### Finding the pressure at which KGeAsCl2 (P-6m2) reaches a target density of states near the Fermi level

To find the pressure that brings the density of states near the Fermi level of KGeAsCl2 (P-6m2) to 0.83 states/eV per atom (tolerance 0.02 states/eV per atom), we ran a series of LAK calculations in VASP. Within this study, runs can be made at 0, 1.5, 3 and 4.5 GPa and at no other setting.

Our initial setting of 0 GPa gives 1.05 states/eV per atom. 3 GPa was tried next, because the first run, made at the end of the range of settings, gave a value that was too high and left candidates on one side only. It gave 0.89 states/eV per atom. The linear estimate from the last two runs is about 4.1 GPa. Choosing the nearest setting, 4.5 GPa, gives 0.78 states/eV per atom. Linear interpolation between the results for the adjacent settings 3 GPa and 4.5 GPa reaches the target of 0.83 states/eV per atom at about 3.8 GPa, but no available setting lies there. Both results fall outside the tolerance, and the closer one, 0.78 states/eV per atom, belongs to 4.5 GPa.